Finding the biaxial strain in the (11-20) plane that gives ZnCdTeSe (P3m1) a chosen band gap

We want the biaxial strain in the (11-20) plane that brings the band gap of ZnCdTeSe (P3m1) to 1.391 eV, to within 0.010 eV. Calculations with HSE06 in VASP are used to find it. The crystal structures were relaxed beforehand with PBE, a different method from the one used for these values. The workflow can run calculations only at 0, +0.75, +1.5 and +2.25 %.

A first run at 0 % yields 1.555 eV. The first run used the setting at one end of the available range, and its result was too high. That leaves only the settings on one side, so the workflow moves on to +0.75 %, which gives 1.474 eV. From a straight line through the last two points, the target should lie near +1.52 %. The nearest setting we can use is +1.5 %, and it gives 1.387 eV. With that, the target is reached within the tolerance and the workflow stops.